At which biaxial strain in the (11-20) plane does the minimum direct gap of LiHF2 (R-3m) come to 10.30 eV, to within 0.02 eV? This question is addressed through HSEsol calculations carried out in VASP 6.6.1. All calculations start from structures that had previously been relaxed with PBEsol. Calculations can be carried out only at the following settings: 0, +1.5, +3 and +4.5 %.

The initial run was made at 0 % and produced 10.46 eV.

The first run used the setting at one end of the range, and its value came out too high. That leaves only the settings on one side, so +3 % is tried next. It gives 10.31 eV. The search is therefore complete, having required two runs in total.